### Selecting among crystals that contain antimony by minimum direct gap

The aim is to find which of 8 crystals that contain antimony has a minimum direct gap of 0.6 eV, to within 0.1 eV. The minimum direct gap is calculated with HSE06 in VASP, one candidate at a time. Before these calculations, the crystal structures were relaxed with PBE.

The search is guided by the mean atomic mass, known for all candidates and given below.

```
candidate            mean atomic mass (u)
Na2Sr6BiSbO12 (R-3)                  49.7
IrSb3 (Im-3)                        139.4
Bi2Sb2Te3Se3 (Cm)                   128.1
LaSbO3 (P2_1/m)                      61.7
Al3InSb4 (P-43m)                     85.4
TlSbTe2 (R-3m)                      145.3
BaMg2Sb2 (P-3m1)                     85.9
B3SbP2 (P3m1)                        36.0
```

Previous work on crystals that contain antimony shows that a higher mean atomic mass usually goes with a smaller minimum direct gap. Within crystals that contain antimony, this serves as a guide when choosing which candidate to calculate.

The first candidate is B3SbP2, with a minimum direct gap of 2.3 eV.

The value is too high. A crystal with a higher mean atomic mass is taken next, BaMg2Sb2 (85.9 u), and gives 2.1 eV.

The result is above the target, which points to a crystal with a higher mean atomic mass. IrSb3, whose mean atomic mass is 139.4 u, gives 0.6 eV.

The crystal sought has therefore been found, after three runs.